## Screening crystals of space group Fm-3m for a chosen formation energy

Our task is to find, among 13 crystals of space group Fm-3m, a crystal with a formation energy of −1.272 eV/atom, within 0.100 eV/atom. Each candidate is calculated in turn with PBEsol, using Quantum ESPRESSO. The mean atomic mass of each candidate is known beforehand and is listed below.

```
candidate   mean atomic mass (u)
Sr2FeMoO6                   42.3
V3Al                        45.0
Sr2GePbO6                   55.1
Sr2FeMoS6                   51.9
Sr2FeMoSe6                  80.1
NbW3                       161.1
Cs2ZrI6                    124.3
TaCo6W                      89.8
La2TiFeO6                   47.8
Cs2AgAsCl6                  66.1
Ba2NbRuO6                   56.5
Sr2FeBiO6                   53.6
NaLaZr2O6                   44.0
```

Our choice is guided by earlier results for crystals of space group Fm-3m, in which a higher mean atomic mass mostly went along with a higher formation energy. For the first candidate, Sr2FeMoO6, the formation energy comes to −2.408 eV/atom. As the last result is too low, we pick Sr2FeMoSe6, whose mean atomic mass of 80.1 u is higher, and find −0.715 eV/atom. A straight line through the last two results puts the target at a mean atomic mass of about 67.7 u. Of the crystals left, Cs2AgAsCl6 comes nearest, with 66.1 u, and it gives −1.291 eV/atom. That falls within the tolerance, so the search ends here with this crystal after three runs.